Which of 12 crystals that contain aluminium has a band gap of 0.984 eV, within 0.200 eV? We calculate the band gap for one candidate at a time with HSE06 in VASP. A relaxation with r2SCAN precedes these calculations and supplies the crystal structures. We already know the mean atomic mass of each candidate. The values follow.

```
candidate	mean atomic mass (u)
Y2Sc4AlIn3N10 (C2)	43.46
ScAlSb2O6 (R3m)	41.15
AlGa3O6 (R3)	33.21
GaAl3N4 (R3m)	25.84
AlBO3 (R-3c)	17.16
Al5GaAs6 (P-4m2)	54.51
GaAlSb2 (Pmn2_1)	85.06
LaYAl2O6 (P4/mmm)	37.78
YSc2AlInN5 (Imm2)	39.07
ScAl2CNO (R-3m)	23.49
Al3InN4 (P-43m)	31.47
Al3GaSb4 (R3m)	79.71
```

The choice follows a trend in earlier results for crystals that contain aluminium: where the mean atomic mass is higher, the band gap is mostly smaller.

1. The search begins with LaYAl2O6. Its band gap comes out at 4.609 eV.
2. Too high, so we turn to Al3GaSb4, whose mean atomic mass of 79.71 u is higher. It gives 1.282 eV.
3. A straight line through the last two results puts the target at a mean atomic mass of about 83.47 u. Of the remaining candidates, GaAlSb2 comes nearest (85.06 u) and gives 1.076 eV.

This meets the target of 0.984 eV, and the search stops after three runs.